### SiC (rock salt): strain along [111] under uniaxial stress required for a target maximum zone-centre phonon frequency without LO shift

The task is to find the strain along [111] under uniaxial stress that brings the maximum zone-centre phonon frequency without LO shift of SiC (rock salt) to 350.04 cm⁻¹, within 3.00 cm⁻¹, with PBE calculations in VASP. No settings other than 0, +1.2, +2.4 and +3.6 % were accessible to the calculations.

Starting at 0 %, the result is 387.57 cm⁻¹. The first run, at the extreme end of the available settings, gives a value above the target, so only the settings on one side remain. The next is +1.2 %, which gives 369.27 cm⁻¹. A straight line through the last two runs reaches the target at about +2.5 %. The nearest available setting, +2.4 %, gives 351.36 cm⁻¹. This lies within the tolerance, and the search ends after three runs.